## Screening crystals of space group P-6m2 for a target longitudinal speed of sound

This search looks among 11 crystals of space group P-6m2 for a longitudinal speed of sound of 6.8 km/s within 0.1 km/s. Candidates are taken one by one, and each is calculated with PBEsol in the unnamed plane-wave code. The table below gives the mean nearest-neighbour distance for each candidate, taken from earlier calculations.

\begin{tabular}{lr}
\hline
candidate & mean nearest-neighbour distance (Å) \\
\hline
CuRu3 & 2.5984 \\
Zr2W3N5 & 2.1815 \\
TiAl2Rh & 2.6052 \\
V2W3C5 & 2.1439 \\
WMo2C3 & 2.1831 \\
ZrHfN2 & 2.2599 \\
Sc2GaN3 & 2.0786 \\
K2ZnCdP2 & 2.7776 \\
AlGaIn2O6 & 1.9629 \\
Nb4WC2N3 & 2.2056 \\
Co2SeS & 2.3344 \\
\hline
\end{tabular}

Among crystals of space group P-6m2, a larger mean nearest-neighbour distance has mostly gone with a lower longitudinal speed of sound in earlier results. This guides which candidate to try next.

Nb4WC2N3 is the first candidate. Its result is 8.0 km/s. The result lies above the target, so we pick CuRu3, whose mean nearest-neighbour distance of 2.5984 Å is larger. Its result is 6.3 km/s. Since the result is below the target, the next candidate should have a smaller mean nearest-neighbour distance. We choose Co2SeS (2.3344 Å), which gives 5.4 km/s. This goes against the rule: Co2SeS is further from the target, not closer. The mean nearest-neighbour distance evidently does not decide everything, and the search goes on. Since the result is below the target, the next candidate should have a smaller mean nearest-neighbour distance. We choose ZrHfN2 (2.2599 Å), which gives 6.8 km/s. This crystal meets the target within the tolerance, and no further candidates need to be checked.